Biaxial strain in the (0001) plane needed for a chosen density in Al2GeSnO6 (R3)

Which biaxial strain in the (0001) plane brings the density of Al2GeSnO6 (R3) to 5.63 g/cm³? We accept results within 0.01 g/cm³. Each run is done with VASP at the PBEsol level. Runs are only possible at -1.2, 0, +1.2 and +2.4 %.

Run 1 is at 0 % and gives 5.53 g/cm³.

The search stands at a value that is too low. It is known that stretching a crystal usually lowers its density. Following that, the next setting is −1.2 %. It gives 5.63 g/cm³.

This value is close enough to the target of 5.63 g/cm³. The search took two runs.